At which strain along [001] under uniaxial stress does the transverse strain of NbSn2 (Fddd) reach −0.282 %, within 0.060 %? Calculations with PET-MAD-S 1.6 in UPET 0.3.1 answer this. Calculations are available only at -2.4, -1.2, +1.2 and +2.4 %.

The first run, at −1.2 %, gives 0.355 %. The last result was too high. In general, a crystal that is stretched in one direction usually shrinks across it. This led to +1.2 % as the next setting, with a result of −0.268 %. The value is within the tolerance of the target, so the search stopped.